# Finding the biaxial strain in the (001) plane that gives FeSe (Cmme) a chosen volume per atom

The goal is the biaxial strain in the (001) plane at which FeSe (Cmme) has a volume per atom of 17.78 Å³, to within 0.05 Å³. Each run uses LDA in CP2K 2026.2. Runs are possible only at -1.2, 0, +1.2 and +2.4 %.

The first setting tried is 0 %. It yields 17.64 Å³. The value so far is too low. Since stretching a crystal usually gives it more volume, the next setting is +1.2 %. It gives 17.89 Å³. The search ends without a match. The target, 17.78 Å³, lies between the results for 0 % and +1.2 %, and both miss the tolerance. Closest: +1.2 %, giving 17.89 Å³. Linear interpolation puts the target near +0.7 %.